**A target mean nearest-neighbour distance among crystals of space group I2_12_12_1**

Which of 13 crystals of space group I2_12_12_1 has a mean nearest-neighbour distance of 2.545 Å, within 0.030 Å? The mean nearest-neighbour distance is calculated for one candidate at a time, with GFN1-xTB in tblite. The table below gives the known mean atomic mass of every candidate.

```
candidate	mean atomic mass (u)
AlGaAsP	50.7
SiGe2Sn	73.0
In4AsP3	78.4
AlGa3As2P2	56.0
ScAlGa2P4	41.9
SiC	20.0
AlIn3P4	61.9
In4As3P	89.4
SiGe2SnC4	42.5
Al3InAs2P2	50.9
Si3Ge4Sn	61.7
GeSn	95.7
Al4AsP3	34.5
```

The search was guided by earlier results for crystals of space group I2_12_12_1. In these, the mean nearest-neighbour distance is mostly larger where the mean atomic mass is higher.

First, SiGe2SnC4 is tried. It gives a mean nearest-neighbour distance of 1.952 Å. The result is too low. The next crystal, GeSn, has a higher mean atomic mass of 95.7 u. It yields 2.553 Å. The search ends with GeSn. Its value of 2.553 Å meets the target.